Screening crystals of four elements for a target shear modulus

To find a shear modulus of 15.52 GPa within 2.00 GPa among 10 crystals of four elements, we calculated the candidates one at a time with PBE+D3(BJ) in SIESTA.

Earlier calculations have already provided the volume per atom for all candidates. They are:

| candidate | volume per atom (Å³) |
|---|---|
| Ga4SbAsP2 (P-42m) | 23.4 |
| GaInAsN (I2_12_12_1) | 19.3 |
| Ba2NaClO6 (Fm-3m) | 13.2 |
| KAgGeF6 (F-43m) | 17.4 |
| KPb2PCl2 (P-6m2) | 28.8 |
| Ge2SnSe3S3 (P31m) | 22.3 |
| MgZn3Te2S2 (P3m1) | 25.1 |
| Sr2InSbO6 (P4/mmm) | 14.2 |
| ZnIn4HgS8 (F-43m) | 22.6 |
| CsSnI2Cl (Pmmm) | 41.6 |

Earlier results for crystals of four elements show that those with a larger volume per atom mostly have a lower shear modulus. This helps decide which candidate to try next. A first calculation for ZnIn4HgS8 gives a shear modulus of 18.68 GPa. Too high. We move to a larger volume per atom and try Ga4SbAsP2 (23.4 Å³), which gives 41.64 GPa. Against the rule of thumb, Ga4SbAsP2 moved the result away from the target. The volume per atom clearly isn't the whole story, so the search goes on. Since that is too high, we pick KPb2PCl2, whose volume per atom is larger at 28.8 Å³. Its result is 15.20 GPa. That matches the target of 15.52 GPa, so the search ends here.